The question considered here is the share of Cl replaced by Br at which CsCdCl3 (cubic perovskite) attains a density of 4.531 g/cm³, with a tolerance of 0.040 g/cm³. Calculations with r2SCAN, carried out in VASP, are used to answer it. Calculations are available only at 0, 33.3, 66.7, 83.3 and 100 %.

At 100 %, the starting point, the calculation gives 4.724 g/cm³.

A value that is too high at the very edge of the range leaves only one direction open. Accordingly, 83.3 % is tried next, with a result of 4.622 g/cm³.

The last two results, joined by a straight line, point to about 68 %. The nearest available setting is used, at 66.7 %, and gives 4.514 g/cm³.

The value is thus close enough to the target of 4.531 g/cm³, and the search concludes.